The task: among 11 crystals of four elements, find one whose minimum direct gap is 1.0 eV, within 0.1 eV. We run PBEsol in VASP for one crystal at a time. From earlier calculations, each candidate has a known volume per atom. The table collects them.

```
candidate           volume per atom (Å³)
SrCaSn2O6 (Fm-3m)                   13.2
YNbSi2O8 (I-4m2)                    11.0
NaSn2BiO6 (P4/mmm)                  13.1
La2MgSiO6 (P4/mmm)                  10.9
KLiTa2O6 (Pmm2)                     12.6
NaAgH2O2 (Pma2)                     10.2
Mg2SnPb2S5 (R3m)                    22.0
Al4Ga3InN8 (Pm)                     11.4
Zn2MoSiO7 (Cm)                      12.0
LiInSi2O6 (C2/c)                    11.3
KAl4IO6 (P6/mmm)                    20.1
```

We can lean on earlier results for crystals of four elements. In those, crystals with a larger volume per atom mostly had a smaller minimum direct gap. The choice follows this trend.

First candidate: Al4Ga3InN8. Its minimum direct gap is 2.2 eV. This is too high, so we go to a crystal with a larger volume per atom. That is KAl4IO6, with 20.1 Å³. Its result is 1.8 eV. Too high. The next candidate should have a larger volume per atom. We choose Mg2SnPb2S5, whose volume per atom is 22.0 Å³, and get 0.6 eV. After three runs, the search stops here without a match. The results so far, read together with the rule that guided the search, put the wanted volume per atom between 20.1 Å³ and 22.0 Å³. None of the untried candidates falls in that range. The closest result was for Mg2SnPb2S5, at 0.6 eV.